### Locating the biaxial strain in the (0001) plane at which MgZnSe2 (P3m1) attains a given band gap

The aim here is to find the biaxial strain in the (0001) plane for which MgZnSe2 (P3m1) has a band gap of 2.103 eV, within 0.010 eV, using r2SCAN calculations in GPAW. Prior to these calculations, the structures were relaxed with PBE. Runs are limited to 0, +0.8, +1.6 and +2.4 %, and no intermediate settings are available.

Starting at 0 %, we obtain 2.124 eV.

At the extreme setting used first, the value was too high. Settings on one side are therefore the only ones left, and +0.8 % was tried next. It gave 2.074 eV. The target of 2.103 eV falls between the results obtained for 0 % and +0.8 %, two adjacent settings, and both miss it by more than the tolerance. The search therefore ends with 0 % as the closest setting, at 2.124 eV. A straight line through the two results reaches the target near +0.34 %.